We search 9 crystals that contain lithium for an effective electron mass of 0.476 mₑ, within 0.009 mₑ. Each candidate is calculated in turn with SCAN in GPAW. Earlier calculations give the band gap for each candidate. These values are listed below.

```
candidate              band gap (eV)
Li2Zn2AsP (P-4m2)              1.256
LiF (rock salt)               10.067
Li2HCl (R-3m)                  4.638
Cs2LiBiBr6 (Fm-3m)             3.132
LiGaS2 (R-3m)                  1.604
LiZnP (half-Heusler)           1.580
LiZnAs (half-Heusler)          1.088
LiCl (rock salt)               7.271
Li3P (P6_3/mmc)                1.108
```

Earlier data on crystals that contain lithium show a trend. A larger band gap mostly comes with a larger effective electron mass.

A first calculation on LiZnAs gives 0.078 mₑ.

The value is below the target, so we pick a larger band gap. Li2HCl has 4.638 eV and gives 0.480 mₑ.

This meets the target. Li2HCl gives 0.480 mₑ. The search took two runs.